The target is a maximum zone-centre phonon frequency without LO shift of 361 cm⁻¹ ± 1 cm⁻¹ for GaAs (zinc blende). The biaxial strain in the (001) plane is varied and each setting is evaluated with Tersoff in LAMMPS 22 Jul 2025. Calculations are available only at the following settings: -2.4, -1.6, -0.8 and 0 %.

The search starts at 0 %, giving 349 cm⁻¹. With the first result, obtained at the end of the range, lying below the target, the remaining candidates all lie on one side. −1.6 % follows and yields 361 cm⁻¹. As this is within tolerance of the target value, no further runs are needed.